Setting the ionisation energy of MoTe2 (P6_3/mmc) by number of layers

The task is to determine the number of layers that brings the ionisation energy of MoTe2 (P6_3/mmc) to 4.85 eV within 0.01 eV. All runs use HSE06@PBE in GPAW 26.7.0. Structural relaxation was done separately, with rev-vdW-DF2, prior to these calculations. The accessible settings are limited to 1, 2, 3 and 4 layers.

Starting at 4 layers, the calculation gives 4.81 eV.

The first run used an end setting of the range and the result was too low. Only settings on one side remain. The next run uses 2 layers, which gives 4.92 eV.

With the target between the results at 2 layers and 4 layers, the intermediate setting 3 layers is run next and gives 4.86 eV.

The result meets the target of 4.85 eV within tolerance. The search ends after three runs.